## Adjusting biaxial strain in the (001) plane to reach a given minimum direct gap in SiGeSnN4 (Pm)

Goal: a minimum direct gap of 2.92 eV for SiGeSnN4 (Pm), within 0.01 eV, set by biaxial strain in the (001) plane. All runs are HSE06@PBE calculations in GPAW 26.7.0. The calculations used structures previously relaxed with PBE. Only the following settings are available for runs: -2, -1, 0, +1 and +2 %.

Starting at 0 % gives 2.86 eV.

The value is below target. To find the direction, the next run is at +1 %: 2.80 eV.

From a straight line through the last two points, the target lies near −1.0 %. At −1 %, the nearest setting, the result is 2.90 eV.

Right direction, too short a step. At −2 % the result is 2.92 eV.

This is close enough to 2.92 eV. The search is complete.

The following table summarizes each run in the sequence in which it was carried out.

<table>
<tr><th>strain (%)</th><th>minimum direct gap (eV)</th></tr>
<tr><td>0</td><td>2.86</td></tr>
<tr><td>1</td><td>2.80</td></tr>
<tr><td>−1</td><td>2.90</td></tr>
<tr><td>−2</td><td>2.92</td></tr>
</table>